Among 10 crystals of two elements, the workflow seeks one with a volume per atom within 0.9 Å³ of 13.0 Å³, calculating the volume per atom with SVWN5 in the unnamed code for one candidate at a time. Each candidate is listed with its known mean atomic mass:

```
candidate    structure  mean atomic mass (u)
TiO2          I4_1/amd                  26.6
HgTe       zinc blende                 164.1
CdS        zinc blende                  72.2
AlN        zinc blende                  20.5
SnTe         rock salt                 123.2
BN            wurtzite                  12.4
SnO2            rutile                  50.2
HfB2            P6/mmm                  66.7
TlI          CsCl type                 165.6
PbTe         rock salt                 167.4
```

In earlier results on crystals of two elements, mean atomic masses and volumes per atom mostly rise together, a higher mean atomic mass going with a larger volume per atom. The search relies on this. The search starts with HfB2, whose volume per atom comes out as 9.5 Å³. This is too low, so the next candidate has a higher mean atomic mass: SnTe, with 123.2 u. It gives 30.2 Å³. Linear estimate: mean atomic mass of about 76.3 u. Nearest remaining candidate: CdS (72.2 u), giving 23.8 Å³. The search ended without a match. Based on the results so far and the search rule, the wanted crystal should have a mean atomic mass between 66.7 u and 72.2 u, but no untried candidate falls in that range. The closest result was that of HfB2, at 9.5 Å³.